# Screening crystals of space group P4/mmm by elastic constant C13

Which of 11 crystals of space group P4/mmm has an elastic constant C13 of 56 GPa, to within 4 GPa? We calculate the elastic constant C13 one candidate at a time with SevenNet-l3i5 in SevenNet. Earlier calculations give the volume per atom for every candidate, as listed here.

\begin{tabular}{lr}
\hline
candidate & volume per atom (Å³) \\
\hline
Ba2ScBiO6 & 15.5 \\
Ba2GePbO6 & 14.7 \\
SrFeCO2 & 12.1 \\
KLaRu2O6 & 12.7 \\
Ba2GaSbO6 & 13.9 \\
Sr2CaHf3O9 & 14.1 \\
MnCu3N & 11.4 \\
BaCa4Si3 & 30.1 \\
Sr3Zr2SnO9 & 14.5 \\
CaTaNO2 & 13.1 \\
Ba2TaSnO6 & 14.7 \\
\hline
\end{tabular}

Earlier work on crystals of space group P4/mmm shows that their elastic constants C13 mostly fall as their volumes per atom grow, so the volume per atom of a candidate is a fair guide to its elastic constant C13.

1. For Ba2GaSbO6, the first candidate, the elastic constant C13 is 73 GPa.
2. We need a lower value, so we choose Ba2ScBiO6 with its larger volume per atom of 15.5 Å³. It gives 57 GPa.

This crystal is the one we were looking for.